**A chosen density sought among crystals of space group Cmmm that contain oxygen**

The question was which of 16 crystals of space group Cmmm that contain oxygen has a density of 5.6 g/cm³, within 0.2 g/cm³. The density was calculated with r2SCAN in VASP, for one candidate at a time. Known values of the mean atomic mass for all candidates are listed below.

```
candidate,mean atomic mass (u)
Hf3TiO8,59.3
Ba3Zr2SnO9,57.1
Sr3Zr2SnO9,47.2
CaZr2PbO6,52.6
HfSiGe2O8,40.0
YNbO4,41.0
In4TeSeO4,73.0
Hf3SnO8,65.2
Hf3GeO8,61.3
Hf3SiO8,57.6
Zr2HfPb3O9,75.1
TaTeO,108.2
LuNbO4,55.3
Si3SnO8,27.6
Bi4TeSeO4,110.6
Zr3GeO8,39.5
```

Earlier results for crystals of space group Cmmm that contain oxygen show that those with a higher mean atomic mass mostly have a higher density, and this was used to guide the choice of candidates.

1. First, CaZr2PbO6 was calculated, with a result of 6.4 g/cm³.
2. Too high a result was obtained, and the next candidate, YNbO4, was picked for its lower mean atomic mass of 41.0 u. Its result is 5.1 g/cm³.
3. The last two results, joined by a straight line, reach the target at a mean atomic mass of about 45.5 u. The candidate nearest to this, Sr3Zr2SnO9 (47.2 u), gave 5.6 g/cm³.

The tolerance is met, so this is the crystal that was being looked for.